## Selecting among crystals of space group P6_3mc by their band gap

Which of 12 crystals of space group P6_3mc has a band gap of 4.1 eV, within 0.2 eV? The band gap was calculated for one candidate at a time with G0W0@PBE in VASP 6.6.1. Structural relaxation was carried out beforehand with PBE, and the resulting structures were used without further change.

For every candidate, the mean atomic mass is known beforehand and given below.

```
candidate  mean atomic mass (u)
TaGaC2                     68.7
VGaC2                      36.2
CdHBrO                     52.3
AlGa2N3                    34.7
CaHClO                     23.1
NaSnP                      57.6
CdHSeCl                    57.0
MgS                        28.2
HfC                        95.3
LiCoO2                     24.5
CdHOF                      37.1
GeSiC2                     31.2
```

Earlier results for crystals of space group P6_3mc show that those with a higher mean atomic mass mostly have a smaller band gap. This tendency guides the choice of the next candidate.

The search begins with CaHClO, which gives 7.7 eV. As the result exceeds the target, the search moves to a higher mean atomic mass. The next candidate, NaSnP (57.6 u), yields 1.0 eV. Linear estimate from the last two results: a mean atomic mass of about 41.6 u. The closest remaining candidate is CdHOF, at 37.1 u. It gives 4.2 eV. This is the crystal that was looked for, and the search concludes after three runs.